### Locating the target minimum direct gap in a screen of crystals that contain arsenic

We look for a crystal among 9 crystals that contain arsenic with a minimum direct gap of 0.740 eV, to within 0.040 eV. Each run covers one candidate, with revPBE+D3(BJ) in SIESTA. Earlier calculations have already provided the mean nearest-neighbour distance of every candidate:

```
candidate         mean nearest-neighbour distance (Å)
Mg4As2Te (P-6m2)                                2.583
Al3AsP2 (P3m1)                                  2.363
Ga3SbAsP (Imm2)                                 2.467
Al2InAs3 (P3m1)                                 2.479
Ga3AsP2 (P3m1)                                  2.377
Mg4As2Se (P-6m2)                                2.537
CaZn2As2 (P-3m1)                                2.607
Mg4As2S (P-6m2)                                 2.510
In3AsP2 (P3m1)                                  2.568
```

Among crystals that contain arsenic, a larger mean nearest-neighbour distance has mostly gone with a smaller minimum direct gap in earlier results, and the choice follows this. Mg4As2S comes first and gives 0.790 eV. This is too high, so next is a crystal with a larger mean nearest-neighbour distance: Mg4As2Se, with 2.537 Å. It gives 0.824 eV. Contrary to the rule of thumb, Mg4As2Se moved the result away from the target. Mean nearest-neighbour distance alone does not decide it, and we go on. Since the value is too high, we pick Mg4As2Te, whose mean nearest-neighbour distance is larger at 2.583 Å. The result is 1.084 eV. The result for Mg4As2Te runs against the rule of thumb, showing that mean nearest-neighbour distance is not the only factor. We continue. Since the value is too high, we pick CaZn2As2, whose mean nearest-neighbour distance is larger at 2.607 Å. The result is 0.737 eV. This crystal is therefore the one looked for. Search complete after four runs.